This part of the data set looks for a crystal among 13 crystals of space group R3m whose maximum zone-centre phonon frequency without LO shift is 529 cm⁻¹, to within 30 cm⁻¹. Candidates are calculated one after the other with MACE-MPA-0 in MACE. The table below gives the mean atomic mass of each candidate, which was already known before the search began.

```
candidate  mean atomic mass (u)
AlGaBiSb                  106.9
Ge2SnPb                   117.8
InBN2                      38.4
Ta3Co7Mo3                  95.6
CuAgIBr                    94.6
AlGa4P5                    46.1
Hg6PbSe7                  140.3
TaMnB4                     46.5
ZnAlAuO4                   50.5
Cu2BiCl                    92.9
Ga3In2Sb5                 104.8
TaWCN                      97.7
AlNiCu2                    53.2
```

Since earlier results for crystals of space group R3m show that those with a higher mean atomic mass mostly have a lower maximum zone-centre phonon frequency without LO shift, the mean atomic mass served as a guide in choosing the next candidate. The search starts with Ta3Co7Mo3, whose maximum zone-centre phonon frequency without LO shift comes out at 291 cm⁻¹. The value falls short, so AlNiCu2 is calculated next, as its mean atomic mass of 53.2 u is lower. This gives 318 cm⁻¹. Since the value lies below the target, the search moves to a lower mean atomic mass and takes InBN2 (38.4 u), which yields 1077 cm⁻¹. From a straight line through the previous two points, the target should correspond to a mean atomic mass of about 49.1 u. The candidate nearest to this is ZnAlAuO4, with 50.5 u, which gives 530 cm⁻¹. This crystal is the one that was looked for, and the search stopped here.